Using PET-OMat-S in UPET, I searched for the strain along [010] under uniaxial stress that brings the density of ScCo3Rh3P4 (Pm) to 7.79 g/cm³, within 0.01 g/cm³. The available settings are -3.6, -2.4, -1.2 and 0 %. No runs are possible between or beyond these values.

At 0 %, the first run gave 7.70 g/cm³. The value so far is too low. Since stretching a crystal usually lowers its density, I moved to −1.2 %, which gave 7.73 g/cm³. Drawing a straight line through the last two results, I expected the target near −3.6 %. The closest setting I could use was −3.6 %, which gave 7.79 g/cm³. Since this lies within the tolerance, no further runs were needed. The search took three runs in total.